The aim is to find the strain along [010] under uniaxial stress at which the band gap of MgGeO3 (Cmcm) reaches 3.271 eV, to within 0.006 eV. This is answered with HLE17 calculations in VASP. Prior to these calculations, all structures had been relaxed using r2SCAN. Calculations can be run only at the following settings: 0, +0.75, +1.5 and +2.25 %.

At +2.25 %, the starting point, the result is 3.186 eV. Next is +1.5 %, which gives 3.225 eV. It was chosen because the first run, at an extreme of the range, gave a value below the target, so only one side of the range was left to search.

On a linear estimate from the two most recent runs, the target lies near +0.62 %. A run at +0.75 %, the nearest available setting, gives 3.260 eV. The change was in the right direction but too small. A run further along, at 0 %, gives 3.292 eV. Between the adjacent settings 0 % and +0.75 % the result crosses 3.271 eV, but neither result is within tolerance, so no available setting qualifies. The closest is +0.75 % (3.260 eV). Interpolating linearly between them gives an estimate of about +0.49 %.